# Reaching a target Fermi velocity in ZrTiN2 (P-6m2) through the biaxial strain in the (10-10) plane

The question is at which biaxial strain in the (10-10) plane the Fermi velocity of ZrTiN2 (P-6m2) reaches 4.661 ×10⁵ m/s, within 0.020 ×10⁵ m/s. I answered it with PBE calculations in CP2K 2026.2. The set of possible settings is fixed: 0, +1, +2 and +3 %.

A first calculation at 0 % returns 5.099 ×10⁵ m/s.

The opening run was at the limit of the settings and gave too high a value. All other settings are therefore on the same side, and +1 % came next. It returned 4.942 ×10⁵ m/s.

A linear estimate from the last two points puts the target near +2.8 %. The closest setting that can be run is +3 %, and it gives 4.658 ×10⁵ m/s.

With this result inside the tolerance, the search is complete after three runs.